Which of 14 crystals that contain magnesium has a formation energy of -2.5162 eV/atom, within 0.1000 eV/atom? The formation energy is calculated with r2SCAN+rVV10 in the unnamed plane-wave code, one candidate at a time. The volume per atom of the candidates, from earlier calculations, is as follows.

```
candidate         structure  volume per atom (Å³)
MgSnSe2              P4/nmm                28.850
MgNiSb         half-Heusler                18.116
SrMgNb2Pb2O9          P-3m1                12.883
Mg3BeC8                Immm                11.844
Mg2ZnCdSe4           P4/mmm                20.595
MgO                  P4/nmm                15.515
MgGe4SnO6              Pmm2                14.865
Mg2ZnO3                Immm                 9.367
MgZn3Cd2Se3S3          P31m                23.212
MgMnTe2               P-4m2                32.143
Mg2CdHg2Te5            C222                34.147
MgBe3O4               I-42m                 7.889
MgWO4                  P2/c                10.821
Mg2ZrTiO6              I4/m                11.326
```

Earlier results for crystals that contain magnesium show that those with a larger volume per atom mostly have a higher formation energy. This guides the choice.

The search starts with Mg2ZrTiO6, which gives -3.0273 eV/atom.

Too low. A larger volume per atom should help, so the next candidate is MgO, with a volume per atom of 15.515 Å³. It gives -2.4919 eV/atom.

Since this result lies within the tolerance, this crystal is the one sought.